Here we look for a crystal among 11 crystals that contain aluminium with a refractive index of 2.583, within 0.030, calculating the refractive index with PBEsol in VASP candidate by candidate. For each candidate, the band gap is known from earlier calculations:

| candidate | band gap (eV) |
|---|---|
| Ga3AlN4 (Amm2) | 2.20 |
| Sc2Al3InN6 (P-3m1) | 1.12 |
| GaAl3N4 (P-43m) | 3.31 |
| LuAl3N4 (P3m1) | 2.75 |
| Sc2AlInN4 (I-4m2) | 1.34 |
| ScAlCu2O4 (P2/m) | 2.02 |
| AlInO3 (Imma) | 1.81 |
| YAlO3 (R-3) | 4.73 |
| Al2B3N5 (Imm2) | 2.90 |
| CaAl2S4 (I-4) | 3.85 |
| YAlGaInN4 (Cm) | 1.20 |

In earlier results for crystals that contain aluminium, the ones with a larger band gap mostly had a lower refractive index. This serves as a guide for the search.

First up is Ga3AlN4, with a result of 2.351.

That is below the target. Next comes YAlGaInN4, with a smaller band gap of 1.20 eV, and it gives 2.589.

The result falls within the tolerance, so this crystal is the answer and no more candidates need checking.